This search finds the strain along [110] under uniaxial stress for which the minimum direct gap of ZrPtGe (half-Heusler) equals 1.632 eV within 0.010 eV. Calculations: PW91, VASP. We can only run the calculations at -3, -2, -1 and 0 %.

We start at -3 %. The result is 1.528 eV. The first run used an end setting and gave a value that was too low. Only settings on one side remain. The next is -1 %, which gives 1.669 eV. At -3 % and -1 % the value is on opposite sides of the target. A run at -2 % gives 1.607 eV. The search ends without a match. The target of 1.632 eV falls between the results for -2 % and -1 %, but both miss the tolerance. -2 % comes closest, at 1.607 eV. Linear interpolation gives about -1.6 % for the target.

The following table gives every run in sequence.

<table>
<tr><th>strain (%)</th><th>minimum direct gap (eV)</th></tr>
<tr><td>-3</td><td>1.528</td></tr>
<tr><td>-1</td><td>1.669</td></tr>
<tr><td>-2</td><td>1.607</td></tr>
</table>